The question addressed was at what biaxial strain in the (001) plane the minimum direct gap of ZnO (rock salt) would be 3.68 eV, with a tolerance of 0.02 eV. It was answered by a series of G0W0@LDA calculations in ABINIT. The atomic positions and cell shapes were taken from an earlier relaxation with PBEsol. No settings other than -1.6, -0.8, 0, +0.8 and +1.6 % could be used for the runs.

At 0 %, the initial calculation yielded 3.81 eV. The result exceeded the target. With only one run, the direction of change was not yet known, so a further run was made at +0.8 %, which gave 3.71 eV. The last step had gone in the right direction but not far enough, so the next run was made further on, at +1.6 %. It gave 3.62 eV. The target of 3.68 eV lay between the results for the neighbouring settings +0.8 % and +1.6 %, but neither came within the tolerance. The closer of the two was +0.8 %, with 3.71 eV. A straight-line interpolation between the two results placed the target at about +1.07 %.